Searching films with (100) faces that contain sulfur for a target surface energy

There are 11 films with (100) faces that contain sulfur to choose from. We want one with a surface energy of 0.137 J/m², give or take 0.020 J/m². We calculate one candidate at a time with MACE-MPA-0 in MACE 0.3.16.

The following table gives the mean nearest-neighbour distance of every candidate, taken from earlier calculations.

| candidate | crystal structure | film | mean nearest-neighbour distance (Å) |
|---|---|---|---|
| MgCuS2(100) | C2/m | 6.7 Å | 2.390 |
| Sc4Se2SO3(100) | C2 | 4.4 Å | 2.198 |
| Cd2SeS(100) | Pmn2_1 | 6.3 Å | 2.554 |
| Pb3Te2S(100) | I4/mmm | 8.9 Å | 2.961 |
| ZrHfS4(100) | I-4m2 | 7.6 Å | 2.449 |
| MgHg4S5(100) | I-4m2 | 8.3 Å | 2.500 |
| FeSeS(100) | Pmn2_1 | 5.2 Å | 2.183 |
| CdBiS2Br(100) | C2/m | 13.2 Å | 2.626 |
| ScBS3(100) | I-4m2 | 5.1 Å | 2.081 |
| Cd3TeSeS(100) | Imm2 | 4.4 Å | 2.588 |
| NaBiS2(100) | Fdd2 | 10.2 Å | 2.712 |

I used a trend from earlier results for films with (100) faces that contain sulfur. In these, a larger mean nearest-neighbour distance mostly comes with a lower surface energy. We start with NaBiS2(100). The result is 0.474 J/m². This is too high. So we pick a crystal with a larger mean nearest-neighbour distance: Pb3Te2S(100), with 2.961 Å. It gives 0.141 J/m². It meets the target within the tolerance. The search needed two runs to find this crystal.